Out of 11 crystals that contain aluminium, we want the one with a shear modulus of 115 GPa, within 4 GPa. Candidates are calculated in turn with MACE-MPA-0, using MACE. The table shows the volume per atom of every candidate, taken from earlier calculations.

| candidate | volume per atom (Å³) |
|---|---|
| AlGa7As5N3 (Cm) | 18.716 |
| TaAlC2 (P4/mmm) | 10.747 |
| Al6Co5Rh (P4/mmm) | 11.923 |
| Ba4AlGa3Si4H4 (P3m1) | 20.890 |
| Al2GaInSbAs3 (Cm) | 26.415 |
| Al3GaIn3Sb7 (R3m) | 32.451 |
| Al2B3Sb5 (C2) | 22.410 |
| Al5Cu (P2/m) | 15.543 |
| Al3Pd2Pt2Ge (P1) | 14.821 |
| Ti4AlAsC2 (P-6m2) | 13.524 |
| TaAlCoCu (P4mm) | 13.402 |

Among crystals that contain aluminium, a larger volume per atom has mostly gone with a lower shear modulus in earlier results. That guides which candidate we try. We start with TaAlCoCu: 79 GPa. Since that is too low, we choose TaAlC2, with a smaller volume per atom of 10.747 Å³, and obtain 118 GPa. That matches the target 115 GPa within the tolerance, so this is the crystal we wanted.